For VCoSi (half-Heusler), we seek the biaxial strain in the (001) plane at which the band gap equals 0.481 eV within 0.008 eV, using PBEsol calculations in the unnamed plane-wave code. For reference, the available settings are 0, +1, +2 and +3 %, and no others.

A first run is made at 0 %. The result is 0.544 eV.

A value above the target at the outermost setting leaves settings on one side only. The next, +2 %, yields 0.429 eV.

From the last two runs, a linear estimate gives roughly +1.1 %. The next run is at +1 %, the nearest available setting, with a result of 0.484 eV.

With this, the target of 0.481 eV is reached within the tolerance, and no further runs are needed.